# Determination of the pressure at which RbPbI2Br (P4/mmm) reaches a specified mean nearest-neighbour distance

The question addressed here is what pressure gives RbPbI2Br (P4/mmm) a mean nearest-neighbour distance of 3.1116 Å, within 0.0080 Å. It is answered by a sequence of PBEsol calculations in GPAW 26.7.0. Calculations are available only at the following settings: 0, 1, 2, 3 and 4 GPa.

A first calculation at 1 GPa returns 3.2216 Å. So far the result is too high. It is known that pressure usually brings the atoms closer together. The search therefore moves to 3 GPa, which yields 3.1445 Å. Linear estimation from the two latest results suggests a setting of about 3.9 GPa. The nearest one available, 4 GPa, returns 3.1139 Å. This is close enough to the target of 3.1116 Å to satisfy the tolerance. The search therefore ends, having required three runs.